The aim is to find, among 11 crystals of space group P-3m1, a crystal with an elastic constant C13 of 131 GPa, to within 5 GPa. Each candidate is calculated in turn with PBE in VASP 6.6.1.

For each candidate, the volume per atom is already known from earlier calculations:

| candidate | volume per atom (Å³) |
|---|---|
| RbAg3O2 | 26.0 |
| KAu3O2 | 25.3 |
| RbAu3O2 | 26.9 |
| CsAu3Se2 | 34.6 |
| CsAu3O2 | 28.9 |
| NaAu3O2 | 22.2 |
| K2SnF6 | 16.6 |
| Ti2AlN3 | 9.3 |
| CdPb2Te2Se | 31.3 |
| CeCuSnH | 17.9 |
| NiPd | 13.4 |

Guide for the choice: in earlier results for crystals of space group P-3m1, crystals with a larger volume per atom have mostly had a lower elastic constant C13. Starting with RbAg3O2, I obtain 5 GPa. The result is below the target. Next is Ti2AlN3, whose volume per atom is smaller at 9.3 Å³. It gives 130 GPa. That puts it within the tolerance of the target, so this is the crystal sought, found after two runs.